Picking one of the crystals of space group C2/m by its minimum optical phonon frequency

Which of these 10 crystals of space group C2/m has a minimum optical phonon frequency of 57.21 cm⁻¹, within 2.00 cm⁻¹? To find out, I calculate the minimum optical phonon frequency for one candidate at a time with r2SCAN+D3(BJ) in VASP 6.6.1.

We already have the volume per atom of each candidate from earlier calculations. I have listed them here:

| candidate | volume per atom (Å³) |
|---|---|
| GaTe | 30.41 |
| SiBr3 | 33.54 |
| SiCl3 | 28.26 |
| HfTeSe | 28.16 |
| As2Se3 | 23.98 |
| SiI3 | 42.06 |
| AlSe | 26.20 |
| As2Te3 | 29.00 |
| InSe | 26.86 |
| H4C9N2O | 9.46 |

The choice was guided by earlier results for crystals of space group C2/m, where those with a larger volume per atom mostly had a lower minimum optical phonon frequency.

The first candidate was SiCl3, with a minimum optical phonon frequency of 28.97 cm⁻¹. Since the result is below the target, I moved to a smaller volume per atom and took AlSe (26.20 Å³), which gave 116.18 cm⁻¹. Drawing a straight line through the last two results, the target should lie near a volume per atom of 27.59 Å³. The closest remaining candidate is HfTeSe (28.16 Å³), which gave 57.33 cm⁻¹. Since that is close enough to 57.21 cm⁻¹, this crystal is the one the search was meant to find, and the search ends after three runs.